The task is to find which of 15 crystals of four elements has a formation energy of -2.405 eV/atom, within 0.100 eV/atom. We shall calculate the formation energy with PBEsol in Quantum ESPRESSO, taking one candidate after another.

The mean atomic mass is already known for all the candidates. It is listed below.

| candidate | mean atomic mass (u) |
|---|---|
| Al3In2BN6 (Cm) | 33.8 |
| AlGa2InO6 (R3) | 37.7 |
| AlCoNiPt (Pmmm) | 84.9 |
| BaHfAl2O6 (R32) | 46.6 |
| Y2TaNbO8 (C2) | 48.3 |
| ZnBeCdTe3 (P3m1) | 94.9 |
| Zr2GaAuO6 (Pmm2) | 54.5 |
| YAl4Ga3N8 (Pm) | 32.4 |
| ZrNb3C2N2 (P3m1) | 52.7 |
| Mg2ZnBe2O5 (Imm2) | 21.2 |
| Ge4SnTe2Se3 (R3m) | 90.1 |
| MgSi2GeN4 (I-4) | 26.1 |
| AlGa4InAs6 (Cm) | 72.5 |
| AlGa5Sb3P3 (R3) | 69.5 |
| Al3Ga3AsP5 (Cm) | 43.3 |

Among crystals of four elements, a higher mean atomic mass has mostly gone with a higher formation energy in earlier results, and this helps us decide what to try next.

We start with AlGa4InAs6, whose formation energy comes out as -0.292 eV/atom. Since the value is too high, we look for a lower mean atomic mass. MgSi2GeN4 has 26.1 u, and its result is -0.757 eV/atom. The result is above the target, so the next candidate should have a lower mean atomic mass. We choose Mg2ZnBe2O5, with 21.2 u, and get -2.393 eV/atom. The result is near enough to -2.405 eV/atom, and this crystal is the one we wanted.